For TaSbO5 (I4mm), which pressure brings the change in volume per atom to -6.35 %, give or take 0.30 %? We find out by running PET-OMAD-S in UPET. Calculations can be done at 2.5, 5, 7.5 and 10 GPa and at no other settings.

Starting at 2.5 GPa, we obtain -2.18 %. We started at the edge of the range and landed too high. From here the search can only go one way, so we try 5 GPa. This gives -4.23 %. Going by a straight line through the two latest runs, the target sits at about 7.6 GPa. We run at 7.5 GPa and obtain -6.34 %. This is within the tolerance, and no further runs are needed.